Finding the shear strain between [001] and [110] that gives KSbSO2 (P4mm) the wanted mean nearest-neighbour distance

The question is at which shear strain between [001] and [110] the mean nearest-neighbour distance of KSbSO2 (P4mm) reaches 2.240 Å, within 0.001 Å. I answered it with MACE-MPA-0 calculations in MACE. The runs are limited to 0, +2.25, +4.5 and +6.75 %.

I started at 0 %. That gives 2.256 Å.

My first run sat at the very end of the available settings. Its value came out too high. So the search can only move in one direction. I ran +4.5 % next. The result is 2.245 Å.

A straight line through the last two runs reaches the target at about +6.5 %. The nearest available setting is +6.75 %, which gives 2.240 Å.

That result meets the target within the tolerance. No further runs are needed.